Which of 15 crystals that contain gold has an effective electron mass of 0.369 mₑ, within 0.050 mₑ? I calculate the effective electron mass with PBEsol in GPAW, one candidate at a time. I list below the known band gap of the candidates, as obtained in earlier calculations.

```
candidate    structure  band gap (eV)
ZnAu2SiS4          I-4          0.596
Au2BiS3         P2_1/c          0.639
AuAsP2S7            C2          0.868
Au3PS4          Pmn2_1          0.839
SrAu2O4         I4_1/a          1.523
CsRbAu2Te2        Pmm2          0.921
CsAu         CsCl type          0.737
K4AgAuAs2         C2/m          1.034
ZrCdAu6Se6          R3          0.433
TaAu3Te2Se2       Cmm2          0.673
Cu5AuI6           P3m1          0.766
K2AuCl3          P-3m1          1.340
AuSi2N3         Cmc2_1          1.714
GaInAu2S6           P1          1.107
AuBiS2           P-6m2          0.673
```

I choose the next candidate using a trend seen earlier for crystals that contain gold: where the band gap is larger, the effective electron mass is mostly larger as well.

1. For ZnAu2SiS4, the first candidate, the effective electron mass comes out as 0.115 mₑ.
2. Too low, so I move to a larger band gap and pick Cu5AuI6 (0.766 eV). The result is 0.131 mₑ.
3. That is too low, so I take a crystal with a larger band gap next: CsRbAu2Te2, whose band gap is 0.921 eV. It gives 0.378 mₑ.

So the answer is CsRbAu2Te2, with 0.378 mₑ, reached after three runs.